The goal is a band gap of 2.41 eV, within 0.10 eV. We test 12 crystals that contain lead one by one, using r2SCAN+rVV10 in VASP 6.6.1.

The table lists the formation energy of each candidate, taken from earlier calculations.

```
candidate           structure  formation energy (eV/atom)
Ba2TiPbO6                P4mm                      -2.770
Mn3Pb              Cu3Au type                       0.187
Pb8Se7S                  Pmmm                      -0.698
PbAs2O6                 P-31m                      -1.498
PbSnS2                   Amm2                      -0.625
SnPb4TeS4                 R3m                      -0.638
Zr3Ge2Pb3C4              P3m1                       0.445
SiGe3Pb2                 P3m1                       0.323
HfPbO3       cubic perovskite                      -2.880
Pb4P2Te2S5               R-3m                      -0.349
PbSb2O6                 P-31m                      -1.672
ZnCdPb2O4                P4mm                      -1.210
```

For crystals that contain lead, formation energy and band gap mostly move in opposite directions in earlier results. A higher formation energy therefore suggests a smaller band gap.

We start with Mn3Pb. It gives 0.00 eV. Since the value is too low, we try PbSb2O6. Its formation energy of -1.672 eV/atom is lower. The result is 2.47 eV. This crystal is the one sought, and the search stops.